## Determination of the biaxial strain in the (0001) plane at which Si3Ge4Sn2C (R3m) reaches a specified density

At which biaxial strain in the (0001) plane does the density of Si3Ge4Sn2C (R3m) come to 4.65 g/cm³, to within 0.02 g/cm³? Calculations with PBE in Quantum ESPRESSO 7.5 are used to answer this. Calculations are available only at the following settings: -1.5, 0, +1.5 and +3 %.

Starting at +3 %, the value obtained is 4.44 g/cm³. So far the result is too low. It is known that stretching a crystal usually lowers its density. The search therefore moves to +1.5 %, which yields 4.54 g/cm³. The straight line defined by the last two runs meets the target at approximately −0.2 %. The next run is therefore made at 0 %, the nearest available setting, giving 4.65 g/cm³. The result is within the tolerance, so no further run is needed. In total, three runs were made.